Goal: find the thickness of a film with (0001) faces at which TiZnO3 (R-3) has an electron affinity of 3.213 eV, give or take 0.004 eV. Method: PBE in Quantum ESPRESSO. The settings we could run are 4.7, 9.4, 14.1 and 18.8 Å. Nothing in between was computed.

The first calculation, at 4.7 Å, gives 3.143 eV.

First run: an extreme setting, and the value is too low. There is nothing further out in that direction, so the search moves the other way. 14.1 Å gives 3.214 eV. Close enough to the target of 3.213 eV. Done after two runs.